Search over biaxial strain in the (110) plane for a given volume per atom of SiC (zinc blende)

The aim of this series of runs is to find the biaxial strain in the (110) plane at which the volume per atom of SiC (zinc blende) reaches 10.61 Å³, within 0.06 Å³. Each run is a PBE+D4 calculation in CP2K 2026.2. The settings available for runs are -3, -1.5, 0, +1.5 and +3 %, and each run uses exactly one of them.

The first run, at 0 %, gives 10.23 Å³. The value so far was too low, and since stretching a crystal usually gives it more volume, the search moved to +1.5 %, which gave 10.50 Å³. The last step went in the right direction but not far enough, so the next run is made further on, at +3 %, and gives 10.78 Å³. Although the target of 10.61 Å³ lies between the results of +1.5 % and +3 %, which are neighbours among the available settings, neither result is within the tolerance, so no setting was found. Of the two, +1.5 % is closer, at 10.50 Å³, and a straight line through both results reaches the target near +2.1 %.